Search of crystals that contain titanium for a wanted maximum zone-centre phonon frequency without LO shift

The question was which of 14 crystals that contain titanium has a maximum zone-centre phonon frequency without LO shift of 756 cm⁻¹, within 20 cm⁻¹. The maximum zone-centre phonon frequency without LO shift was calculated with MACE-MPA-0 in MACE, for one candidate at a time. Earlier calculations have already provided the mean nearest-neighbour distance of every candidate. These values are listed here:

| candidate | mean nearest-neighbour distance (Å) |
|---|---|
| MgTiS3 (P1) | 2.381 |
| RbLuTi2O6 (Amm2) | 2.007 |
| KLaTi2O6 (P4/mmm) | 2.116 |
| ZrTi3Si4 (Cmc2_1) | 2.480 |
| ZrHfTi2Se8 (Pm) | 2.647 |
| TiTaAl3Co3 (Pmm2) | 2.562 |
| TiTa2Ru3 (P-3m1) | 2.695 |
| Zr2TiMo2N5 (R-3m) | 2.213 |
| Ca3ZrTi2O9 (P4/mmm) | 2.113 |
| TiPbN2 (R-3m) | 2.271 |
| TiPtSiP (P4/nmm) | 2.588 |
| Zr4TiO10 (I4/mmm) | 2.201 |
| HfTi2Nb2N5 (R3m) | 2.180 |
| EuTi2PbO6 (P4/mmm) | 2.129 |

Earlier results for crystals that contain titanium show that those with a larger mean nearest-neighbour distance mostly have a lower maximum zone-centre phonon frequency without LO shift, and this was used to guide the choice of candidates.

First, ZrHfTi2Se8 was calculated, with a result of 217 cm⁻¹.

To bring the result up, RbLuTi2O6 was taken next, as its mean nearest-neighbour distance of 2.007 Å is smaller. It gave 764 cm⁻¹.

This agrees with the target of 756 cm⁻¹ within the tolerance, and the search was concluded with this crystal. In total, two runs were made.